### Selecting from crystals that contain germanium by band gap

The aim was to find, among 11 crystals that contain germanium, a crystal with a band gap of 2.91 eV within 0.20 eV. Calculations used PBE0@PBE in GPAW 26.7.0, one candidate after another. Before these calculations, the structures were relaxed with PBEsol.

Below, the candidates are listed with their known mean atomic mass.

| candidate | structure | mean atomic mass (u) |
|---|---|---|
| MgAg2GeS4 | I-4 | 55 |
| GeC2O6 | C222 | 21 |
| Mg2SiGeO6 | Cm | 25 |
| Si2GeSn3N8 | Pm | 43 |
| Ge2TeS | Cm | 76 |
| HfSi2Ge2Sn3O16 | C2 | 41 |
| KAgGeO3 | C2/c | 45 |
| BaAlGeH | P3m1 | 59 |
| Mg2GeSnN4 | Pc | 37 |
| GeSnO4 | I4_1md | 43 |
| Na2GeO3 | Cmc2_1 | 28 |

Among crystals that contain germanium, a higher mean atomic mass mostly goes with a smaller band gap, according to earlier results. This trend guided the search.

We began with GeSnO4, which gives 3.57 eV.

The result exceeds the target. MgAg2GeS4, with its higher mean atomic mass of 55 u, gives 3.00 eV.

Its value matches 2.91 eV within the tolerance, so this crystal is the one we looked for.